# Which strain along [010] under uniaxial stress gives In4SbAs2P (Amm2) the wanted mean nearest-neighbour distance

The goal is the strain along [010] under uniaxial stress that brings the mean nearest-neighbour distance of In4SbAs2P (Amm2) to 2.6264 Å, with a tolerance of 0.0008 Å. The runs use r2SCAN in the unnamed plane-wave code. Only the settings -1.6, -0.8, 0, +0.8 and +1.6 % are available for runs.

At -1.6 %, the first calculation yields 2.6202 Å. The value so far is too low. Since stretching a crystal usually moves its atoms apart, the search moves to -0.8 %, which gives 2.6241 Å. From a linear estimate on the last two points, the target lies at about -0.33 %. The run at the nearest setting, 0 %, gives 2.6281 Å. Both neighbouring settings, -0.8 % and 0 %, miss the tolerance, although their results lie on either side of the target of 2.6264 Å. Of the two, 0 % is closer, with 2.6281 Å. A linear estimate puts the target at about -0.34 %.